Finding a crystal with a wanted minimum direct gap among crystals that contain fluorine

Which of 15 crystals that contain fluorine has a minimum direct gap of 4.3 eV, within 0.3 eV? We calculate the minimum direct gap for one candidate at a time with rSCAN in VASP 6.6.1. The mean atomic mass is already known for each candidate.

```
candidate          mean atomic mass (u)
HgF2 (fluorite)                    79.5
Cd2HgF6 (P-3m1)                    59.9
MgF2 (fluorite)                    20.8
AgHF2 (R-3m)                       36.7
LiPF4 (P-43m)                      19.0
CdF2 (fluorite)                    50.1
LiBF4 (P-43m)                      15.6
LiAlF4 (P-43m)                     18.3
CaF2 (fluorite)                    26.0
Rb2InAgF6 (Fm-3m)                  50.8
Mg2ScSe3F (P-6m2)                  49.9
NbO2F (P4/mmm)                     36.0
ZnF2 (rutile)                      34.5
LiHF2 (R-3m)                       11.5
MgF2 (rutile)                      20.8
```

For crystals that contain fluorine, earlier results show that a higher mean atomic mass mostly goes with a smaller minimum direct gap. This guides the choice.

CaF2 is tried first. Its minimum direct gap is 8.2 eV.

The value is too high. Next comes CdF2, whose mean atomic mass is higher, at 50.1 u. It gives 4.2 eV.

So this crystal is the one. The search took two runs.